Finding the biaxial strain in the (010) plane at which BaCa3O4 (C2/m) attains a chosen mean nearest-neighbour distance

I sought the biaxial strain in the (010) plane at which the mean nearest-neighbour distance of BaCa3O4 (C2/m) reaches 2.368 Å within 0.001 Å, using PBEsol calculations in Quantum ESPRESSO 7.5. Calculations can be carried out only at the following settings: -2.25, -1.5, -0.75 and 0 %.

I started the search at 0 %, which gave 2.376 Å. It is known that stretching a crystal usually moves its atoms apart. As my value so far was too high, I moved to -0.75 %, where the calculation gave 2.368 Å. This lies within the tolerance around the target of 2.368 Å, so I ended the search after two runs.